Searching crystals that contain carbon for a target minimum direct gap

Which of 11 crystals that contain carbon has a minimum direct gap of 2.40 eV, within 0.10 eV? Minimum direct gap is calculated one candidate at a time with PBEsol in Quantum ESPRESSO 7.5. Relaxation of the structures was done earlier, with PBE. Candidates and their known mean atomic mass:

```
candidate        mean atomic mass (u)
SiC (R3m)                        20.0
Si2SnC3 (P3m1)                   35.2
Si4GeC5 (P3m1)                   24.5
CdCO3 (R-3c)                     34.5
SrC2 (I4/mmm)                    37.2
BaMgC2O6 (R-3c)                  28.2
Li3LaSeC (P3m1)                  41.8
Na2PtC2 (P-3m1)                  53.0
CO2 (P3_221)                     14.7
ZrSi4C5 (R3m)                    26.4
HfSi4C5 (P3m1)                   35.1
```

For crystals that contain carbon, earlier results link a higher mean atomic mass mostly to a smaller minimum direct gap, which guides the next choice. Beginning with CdCO3, the result is 3.46 eV. This is too high, so a crystal with a higher mean atomic mass is taken next: Li3LaSeC, whose mean atomic mass is 41.8 u. It gives 1.71 eV. Linear estimate from the last two results: mean atomic mass about 38.9 u. Closest remaining is SrC2, at 37.2 u, giving 2.37 eV. This crystal lies within tolerance of the target, and the search is complete.